Finding the biaxial strain in the (001) plane that sets the density of LuNi2Si2 (I4/mmm)

For LuNi2Si2 (I4/mmm), the density should be 8.41 g/cm³, within 0.01 g/cm³. Which biaxial strain in the (001) plane gives this? PET-MAD-S 1.6 calculations in UPET are used to find out. The choice of setting is limited to -3, -2, -1 and 0 %.

Start at 0 %. The result is 8.13 g/cm³. The value so far is too low. We know that stretching a crystal usually lowers its density. So the next setting is -1 %. It gives 8.22 g/cm³. The last two runs give a straight line. It reaches the target at about -3.1 %. We run at -3 %, the nearest setting, and get 8.41 g/cm³. The result is close enough to 8.41 g/cm³. The search ends after three runs.